The question is at which biaxial strain in its plane the minimum direct gap of Bi3SbTe6 (single layer) reaches 1.073 eV, within 0.009 eV. We answer it with PBE+D3(BJ) calculations in CP2K 2026.2. For this question, only the settings -3, -1.5, 0, +1.5 and +3 % are open to us in the runs.

At -1.5 %, the first calculation gives 1.135 eV.

That is too high. With one run we cannot tell which way to go, so a second run is made at -3 %. It gives 1.165 eV.

A straight line through the two latest points gives about +1.6 %. We run the nearest available setting, +1.5 %, and get 1.055 eV.

The target lies between the results at -1.5 % and +1.5 %, so we try 0 %, which lies between them. It gives 1.101 eV.

Between 0 % and +1.5 % there is no further setting to try. Their results bracket the target of 1.073 eV, but neither lies within the tolerance, so the search stops here. We report +1.5 % as the closest, with 1.055 eV, and note that a linear interpolation places the target at about +0.9 %.